For TiAl4Co2 (Cm), the strain along [001] under uniaxial stress is sought at which the volume per atom equals 13.242 Å³ to within 0.006 Å³. The runs use r2SCAN in VASP 6.6.1. Calculations can be done at -2.25, -1.5, -0.75 and 0 % and at no other setting.

The search begins at -0.75 %, with a result of 13.255 Å³. It is known that stretching a crystal usually gives it more volume. With the current value too high, the search continues at -2.25 %, which yields 13.195 Å³.

The target is bracketed by the runs at -2.25 % and -0.75 %. A run at -1.5 %, in between, gives 13.224 Å³. The search ends without a setting within the tolerance. Between -1.5 % and -0.75 %, which are adjacent, the result crosses 13.242 Å³, and -0.75 % comes closest with 13.255 Å³. Interpolating linearly between them gives roughly -1.06 %.